Locating a crystal of required volume per atom among crystals of space group Cm

Among 16 crystals of space group Cm we look for a crystal whose volume per atom is 12.7 Å³ to within 0.6 Å³. Each candidate is calculated separately with MACE-MPA-0, using MACE 0.3.16.

Known mean atomic masses of the candidates:

| candidate | mean atomic mass (u) |
|---|---|
| ScInSe3 | 79 |
| Si2SnC2 | 40 |
| ZnBeO2 | 27 |
| Al2Ga2AsP3 | 45 |
| ScAl3Ga2B2N8 | 25 |
| Al6AsN5 | 26 |
| Al4As3P | 45 |
| AlGa3O6 | 33 |
| Ta3SeS3 | 103 |
| ScInO3 | 42 |
| KNaPt4Se3S3 | 98 |
| Al5InAs2P4 | 44 |
| Cd2Bi2S4IBr | 98 |
| Si4Ge2Pb3C5 | 67 |
| Al3B3Bi2SbAs3 | 73 |
| FeRuBi2O6 | 67 |

Among crystals of space group Cm, earlier results show a common trend: the higher the mean atomic mass, the larger the volume per atom, in most cases. This trend directs the search.

First, Al3B3Bi2SbAs3 is calculated, with a volume per atom of 21.8 Å³. The result is above the target. The next candidate should have a lower mean atomic mass, and AlGa3O6 (mean atomic mass 33 u) gives 10.5 Å³. The result is below the target. The next candidate should have a higher mean atomic mass, and ScInO3 (mean atomic mass 42 u) gives 13.0 Å³. This crystal is the one sought, and the search ends.